In this exercise, the band gap of 13 crystals that contain indium is calculated candidate by candidate with LDA in CP2K, until one is found at 0.4 eV within 0.1 eV. Before these calculations, the structures were relaxed with a different method, PBE.

The table below gives the mean atomic mass of every candidate, which is known beforehand.

```
candidate	structure	mean atomic mass (u)
Ga2InN3	P6_3mc	49.38
GaInTe2	P2/m	109.94
MnAlInCo	Imma	63.92
AlGa3In4PN7	Pm	51.53
Ga3In3Te5Se	Pm	105.88
Sc4InN5	I4/m	36.47
AlGaInBSb4	Cm	88.67
Al2In3Sb3As2	R3m	91.35
CrInO3	R3c	42.96
Sc2AlInN4	P2/m	35.97
RbInSiO4	P6_3	41.77
Al3InP4	R3m	39.96
Ga3InN4	Pm	47.50
```

For crystals that contain indium, earlier results indicate that the band gap is mostly smaller where the mean atomic mass is higher. The choice of candidate is guided accordingly.

Starting with Sc2AlInN4, we obtain 1.3 eV. The result exceeds the target. We therefore turn to AlGa3In4PN7, whose mean atomic mass is higher at 51.53 u, and obtain 0.0 eV. Joining the last two results by a straight line, we expect the target at a mean atomic mass of roughly 46.74 u. Among the candidates left, Ga3InN4 (47.50 u) is nearest, and its result is 0.8 eV. The value lies above the target, which points to a crystal with a higher mean atomic mass. For Ga2InN3, with 49.38 u, the result is 0.4 eV. This meets the requirement, and the search is complete after four runs.